Target: a uniaxial stress of -0.65 GPa ± 0.07 GPa for AlInP2 (P-4m2), by adjusting the strain along [110] under uniaxial stress. Calculations: PBE, VASP 6.6.1. Runs are restricted to -1, -0.5, +0.5 and +1 %, and no other settings can be requested.

The search begins at +1 %, with a result of 0.71 GPa. The value so far is too high. Since more stretching needs more tensile stress, the next setting is -0.5 %, which gives -0.34 GPa. A straight line through the two latest runs hits the target near -0.94 %, so the next run is at -1 %. It gives -0.68 GPa. That is close enough to the target of -0.65 GPa, and no further runs are needed.